To find the strain along [100] under uniaxial stress at which Sr2Li2TeC (Pmn2_1) has a transverse strain of -0.24 % (within 0.06 %), I ran a series of PBEsol calculations in GPAW. Please keep in mind that only -1.6, -0.8, +0.8 and +1.6 % can be computed. Intermediate settings are not accessible.

At -1.6 %, the calculation gives 0.53 %. At this point the result is too high. It is known that a crystal that is stretched in one direction usually shrinks across it, so the search moves to -0.8 %. This gives 0.28 %. A straight line through the last two runs reaches the target at about +0.86 %. The nearest available setting is +0.8 %, which gave -0.28 %. This lies within the tolerance, so the search ends here.